Target: a volume per atom of 29.7 Å³ for Sn4TeSe3 (Cmmm), within 0.1 Å³. Setting varied: biaxial strain in the (010) plane. Method: PET-OMat-S in UPET 0.3.1. The data set covers -2.4, -1.2, 0, +1.2 and +2.4 % and no other settings.

Run 1 is at 0 %. The result is 29.0 Å³. The last value was too low. It is known that stretching a crystal usually gives it more volume. The next run therefore uses +2.4 %, and the result is 30.3 Å³. The last two runs give a linear estimate of about +1.3 %. The next run is at +1.2 %, the nearest available setting. It gives 29.7 Å³. The target is met within the tolerance. The search ends after three runs.